The biaxial strain in the (001) plane at which TmZn (CsCl type) has a mean nearest-neighbour distance of 3.0122 Å (tolerance 0.0020 Å) is determined from a series of PBEsol calculations with VASP. Calculations are available only at -2.4, -1.2, 0, +1.2 and +2.4 %.

An initial calculation at 0 % gives 3.0327 Å.

The result is too high. The next setting, -2.4 %, was taken on the side indicated by the fact that stretching a crystal usually moves its atoms apart. It gave 3.0130 Å.

This is within the tolerance of the target, and the search ends.